**Searching crystals that contain aluminium for a crystal with a wanted effective hole mass**

We search 11 crystals that contain aluminium for one with an effective hole mass of 0.38 mₑ (to within 0.04 mₑ), calculating candidates one by one with LDA in VASP. For each candidate, the minimum direct gap is already known from earlier calculations:

```
candidate  structure  minimum direct gap (eV)
TaAlSi2O8      I-4m2                    4.382
AlGa2InS6         R3                    1.210
LuAlGa2S6         R3                    1.175
Al3Ga2As5        R3m                    1.082
Al2InAsP2       P3m1                    1.646
AlBAsN         P-6m2                    0.569
ZnAlBS4          I-4                    2.969
Al3As2P         Imm2                    1.451
Al5InN6       P4/mmm                    3.571
Al3GaB2N6       P3m1                    3.791
Al4Sb2AsP        I-4                    1.114
```

Since earlier results for crystals that contain aluminium mostly pair a larger minimum direct gap with a larger effective hole mass, we choose candidates accordingly. Our first calculation, for Al3Ga2As5, yields 0.16 mₑ. The value is too low, and Al2InAsP2, having a larger minimum direct gap of 1.646 eV, is therefore examined. It gives 0.25 mₑ. The result is below the target. Next is ZnAlBS4, with a larger minimum direct gap of 2.969 eV, giving 1.04 mₑ. We stop the search after three runs. Our results indicate a minimum direct gap in the range from 1.646 eV to 2.969 eV for the wanted crystal, aiming at 0.38 mₑ. None of the candidates not yet tried falls within this window. Al2InAsP2's result, 0.25 mₑ, came closest.